Among 11 films with (11-20) faces, I wanted to find one with a surface energy of 1.05 J/m², allowing 0.07 J/m². Rather than calculating all of them, I computed the surface energy with PET-OMAD-S+D3(BJ) in UPET for one candidate after another. The following table summarises the mean nearest-neighbour distance of each candidate, taken from calculations carried out earlier.

```
candidate	crystal structure	film	mean nearest-neighbour distance (Å)
GaAlN2(11-20)	P3m1	4.7 Å	1.84
AlGa2As2P(11-20)	P3m1	5.9 Å	2.38
Cd2PI(11-20)	P3m1	6.5 Å	2.55
Al2InSb3(11-20)	P3m1	8.8 Å	2.67
CuScO2(11-20)	R-3m	8.0 Å	1.86
Mg5SeS4(11-20)	R3m	6.0 Å	2.39
MgZnO2(11-20)	R-3m	6.1 Å	2.00
AlB2P3(11-20)	P3m1	3.4 Å	1.93
GaAlSb2(11-20)	R3m	13.0 Å	2.62
GaP(11-20)	wurtzite	7.7 Å	2.31
TiSiC2(11-20)	P3m1	4.8 Å	1.88
```

In earlier results for films with (11-20) faces, the mean nearest-neighbour distance and the surface energy have mostly moved in opposite directions, a larger mean nearest-neighbour distance going with a lower surface energy. I follow this trend in picking the next candidate.

1. A first calculation, for GaAlSb2(11-20), gives 0.82 J/m².
2. As the value is too low, I went on to Cd2PI(11-20), whose mean nearest-neighbour distance of 2.55 Å is smaller. The calculation gives 0.49 J/m².
3. With Cd2PI(11-20) the value went the wrong way, against the expected tendency. Clearly the mean nearest-neighbour distance does not settle the matter alone, and the search goes on. Since the value falls short of the target, the next candidate should have a smaller mean nearest-neighbour distance. I chose GaP(11-20) (2.31 Å) and obtained 1.10 J/m².

I thus arrive at GaP(11-20), whose value of 1.10 J/m² meets the target of 1.05 J/m².